Here we search 12 crystals of four elements for a minimum direct gap of 0.808 eV, allowing 0.050 eV. The calculations use PBEsol+D3(BJ) in SIESTA and treat one candidate at a time.

The following table gives the mean nearest-neighbour distance for each candidate, as obtained in earlier calculations.

```
candidate   structure  mean nearest-neighbour distance (Å)
Cd3HgSe2S2       Pmm2                                2.542
K2LiBiCl6      P4/mmm                                2.721
Zn6Cd2SeS7         Cm                                2.345
CsLiSnN2        P-4m2                                2.300
BaMgC2O6         R-3m                                1.533
HgPbTeSe       P6_3mc                                2.793
ZnCdAsI          P3m1                                2.573
ZnAlAsSe          R3m                                2.422
AlGa2SbAs2      I-4m2                                2.493
BaBiS2F        P4/nmm                                2.622
K5AuAsP        P6_3mc                                2.888
AlCdAsSe          R3m                                2.470
```

For crystals of four elements, earlier results suggest a simple trend: the mean nearest-neighbour distance and the minimum direct gap tend to move in opposite directions, so a larger mean nearest-neighbour distance mostly means a smaller minimum direct gap. We let this trend guide the search.

The calculation for Zn6Cd2SeS7 comes first and gives 1.689 eV. That lies above the target, so we look for a larger mean nearest-neighbour distance. The choice is BaBiS2F, whose mean nearest-neighbour distance is 2.622 Å, and the result is 0.768 eV. With this, the target of 0.808 eV is met, and the search among the crystals ends.